Mg3BiSb (P3m1): finding the biaxial strain in the (0001) plane that gives the wanted density

I looked for the biaxial strain in the (0001) plane that gives Mg3BiSb (P3m1) a density of 4.896 g/cm³, allowing 0.010 g/cm³ either way. The calculations use PBE in SIESTA 5.4.2. The available runs cover -1.6, -0.8, 0, +0.8 and +1.6 % and nothing in between.

My first calculation is at 0 %. It gives 4.780 g/cm³.

At this point the value was too low, and it is known that stretching a crystal usually lowers its density. Following that, I tried -1.6 %, which gave 4.892 g/cm³. This lies close enough to the target of 4.896 g/cm³, and I stopped after two runs.